Target: a maximum atomic spin moment of 0.383 μB (tolerance 0.010 μB) for La2AlRuO6 (P4/mmm), adjusted through the pressure. Method: PBE, CP2K. The structures used in these calculations had previously been relaxed with PBEsol. Calculations are available only at 0, 3, 6, 9 and 12 GPa.

A first run was made at 0 GPa. It gives 0.522 μB. A value that is too high at the very end of the range leaves only the settings on one side to be tried, and the search accordingly moved to 3 GPa, where the result was 0.478 μB. A linear estimate based on the last two runs gives about 9.5 GPa. Of the available settings, 9 GPa is closest. It yields 0.382 μB. The result agrees with the target of 0.383 μB within the tolerance, so no further runs were made.

Table of all runs, in order of execution:

| pressure (GPa) | max. spin moment of an atom (μB) |
|---|---|
| 0 | 0.522 |
| 3 | 0.478 |
| 9 | 0.382 |